The target is a formation energy of −0.61 eV/atom, within 0.08 eV/atom, among 12 crystals that contain germanium. Calculations with PBE in Quantum ESPRESSO were done for one candidate at a time.

The following table shows the volume per atom of each candidate, which was obtained in earlier calculations.

| candidate | structure | volume per atom (Å³) |
|---|---|---|
| Mg2SiGeO6 | R3 | 9.57 |
| TaWGe4 | P4/mmm | 15.89 |
| MgGeSe2 | P3m1 | 26.70 |
| CoGe | zinc blende | 18.22 |
| GeBiSbTe4 | I-4m2 | 33.14 |
| In6IrGe2O8 | Fm-3m | 15.82 |
| Si5Ge5Sn2C2 | R3m | 20.41 |
| HgGeBiAs | R3m | 31.66 |
| Si5Ge | Imm2 | 20.90 |
| HfGe2SnO6 | P4/mmm | 13.60 |
| Ti3NiPd2Ge3 | Amm2 | 15.26 |
| NiPdSiGe | Pm | 14.46 |

The choice of candidates was guided by earlier results for crystals that contain germanium, in which a larger volume per atom is mostly accompanied by a higher formation energy. For the first candidate, HgGeBiAs, the formation energy is 0.23 eV/atom. As this is too high, a crystal with a smaller volume per atom was needed, and MgGeSe2, at 26.70 Å³, gives −0.66 eV/atom. Since this is within the tolerance, the search ended here with the crystal that was being looked for, having needed two runs.